## Determination of the strain along [1-100] under uniaxial stress at which CaSb2O6 (P-31m) attains a specified minimum direct gap

Calculations with WC, carried out in GPAW 26.7.0, were used to determine the strain along [1-100] under uniaxial stress at which the minimum direct gap of CaSb2O6 (P-31m) equals 3.10 eV within 0.01 eV. Structural relaxation was carried out separately, with PBEsol, before the properties were computed. The search is restricted to the computed settings, namely 0, +0.75, +1.5 and +2.25 %.

The search begins at 0 %, where the result is 3.18 eV. A value that is too high at the outermost setting leaves only one direction open. This was the outcome of the first run, and the search continued with +0.75 %, which gave 3.12 eV. The last step moved in the right direction but not far enough. The next run, at +1.5 %, gives 3.07 eV. For this entry no available setting is accepted. The target, 3.10 eV, falls between the results at +0.75 % and +1.5 %, two neighbouring settings, and neither is within the tolerance. The closest value, 3.12 eV, comes from +0.75 %. On a straight line between the two results the target corresponds to about +1.05 %.